To find a crystal among 9 crystals of two elements with a Young's modulus of 69.25 GPa to within 5.00 GPa, sequential PBEsol calculations were carried out in VASP 6.6.1.

Earlier calculations had provided the volume per atom for every candidate, as summarised in the following table.

\begin{tabular}{lr}
\hline
candidate & volume per atom (Å³) \\
\hline
MnCu3 (Cu3Au type) & 12.01 \\
Na2Tl (P6/mmm) & 27.59 \\
CaTe (P6\_3/mmc) & 38.61 \\
YGa3 (Cu3Au type) & 18.64 \\
SnO2 (Pbcn) & 11.97 \\
KLi (CsCl type) & 44.54 \\
TbBi (rock salt) & 31.01 \\
ZnIn (C2/m) & 20.09 \\
CoRh2 (fluorite) & 14.46 \\
\hline
\end{tabular}

Candidates were chosen according to earlier findings for crystals of two elements, in which a larger volume per atom mostly accompanied a lower Young's modulus. The search started with SnO2 and obtained 211.44 GPa. Since the value exceeded the target, the next candidate was chosen with a larger volume per atom. The calculation for CaTe (38.61 Å³) yielded 20.96 GPa. The last two results, joined by a straight line, pointed to a volume per atom of about 31.86 Å³. Among those left, TbBi was closest at 31.01 Å³, and it gave 71.44 GPa. The search among crystals ended here, as this candidate matched the target within the tolerance.